Target: a density of 4.58 g/cm³ ± 0.03 g/cm³ for CsPbBr3 (cubic perovskite). Runs with PET-OMAD-S in UPET 0.3.1 vary the share of Br replaced by Cl until the target is met. Runs are possible only at 0, 33.3, 66.7 and 100 %.

Starting at 100 %, the calculation returns 4.18 g/cm³. The first run uses the setting at one end of the range and gives a value that is too low. Only settings on one side remain, so 66.7 % comes next. It gives 4.39 g/cm³.

A linear estimate places the target at about 37 %. Since 33.3 % is the nearest available setting, the next run uses it and gives 4.59 g/cm³. The result is close enough to the target of 4.58 g/cm³. The search stops here.